Here the question is at which pressure the density of ZrH2 (I4/mmm) comes to 6.18 g/cm³ (within 0.03 g/cm³). Calculations with PBEsol in Quantum ESPRESSO provide the answer. Runs are available at 0, 5, 10 and 15 GPa and at no other settings.

Beginning at 15 GPa, we find 6.34 g/cm³.

The value so far is too high. Since pressure raises the density, the next run moved to 10 GPa, which gave 6.17 g/cm³.

This meets the target of 6.18 g/cm³ within the tolerance, which concludes the search.

An interpolation between the runs places a value of exactly 6.18 g/cm³ at roughly 10.29 GPa.